To find which of 11 crystals of four elements has a mean nearest-neighbour distance of 2.1307 Å, within 0.0300 Å, we run LDA calculations in VASP on one candidate at a time. This table lists the known mean atomic mass of each candidate.

| candidate | mean atomic mass (u) |
|---|---|
| ScAl2GaP4 (Pm) | 36.6 |
| Ba2Sn2Te3Se3 (Cm) | 113.2 |
| Ba4HfSnO8 (C2/m) | 69.6 |
| Ga4Sb2PN (I-4) | 70.9 |
| Zn4SiGe3N8 (P1) | 38.7 |
| KTlTeCl6 (R-3m) | 64.9 |
| Al2GaInO6 (Cm) | 33.5 |
| TaWMo3As5 (P3m1) | 102.7 |
| Co3PtSi2Ge2 (Pm) | 71.7 |
| ZrSi4GeN8 (R3m) | 27.7 |
| InFeAsN (P3m1) | 64.9 |

In earlier results for crystals of four elements, the mean nearest-neighbour distance mostly rises with the mean atomic mass, so a higher mean atomic mass points to a larger mean nearest-neighbour distance. This guides our choice.

We start with ScAl2GaP4. Its mean nearest-neighbour distance comes out as 2.3645 Å. Since the value is too high, the next candidate has a lower mean atomic mass: ZrSi4GeN8 with 27.7 u, giving 1.8526 Å. Draw a straight line through the last two results: it reaches the target at a mean atomic mass of about 32.5 u. Among those left, Al2GaInO6 with 33.5 u is nearest. Its result is 1.8690 Å. The search ends here without a match. From the results so far and the search rule, the crystal we want should have a mean atomic mass between 33.5 u and 36.6 u, but none of the untried candidates falls in that range. The closest result was that of ScAl2GaP4, at 2.3645 Å.